# Search for the biaxial strain in the (0001) plane that sets the phonon-limited electron mobility at 300 K in the strained plane of MgGeN2 (R-3m)

This section searches for the biaxial strain in the (0001) plane that gives MgGeN2 (R-3m) a phonon-limited electron mobility at 300 K in the strained plane of 345.36 cm²/(V s), with a tolerance of 8.00 cm²/(V s). All runs use PBEsol, as implemented in Quantum ESPRESSO. The mobility also draws on other calculations: HSE06 bands from VASP, and GGA electron–phonon couplings from Quantum ESPRESSO. Calculations are available only at -1.5, 0, +1.5 and +3 %.

The search begins at 0 %, with a result of 441.67 cm²/(V s). The value is above the target. Since a single run gives no direction, a second run follows at +1.5 %, with 390.73 cm²/(V s). The last two runs, joined by a straight line, point to about +2.8 %. At +3 %, the nearest available setting, the result is 346.72 cm²/(V s). This run is within the tolerance, and the search concludes after three runs.

The following table collects every run described above, ordered as they were carried out.

| strain (%) | phonon-limited electron mobility at 300 K in the strained plane (cm²/(V s)) |
|---|---|
| 0 | 441.67 |
| 1.5 | 390.73 |
| 3 | 346.72 |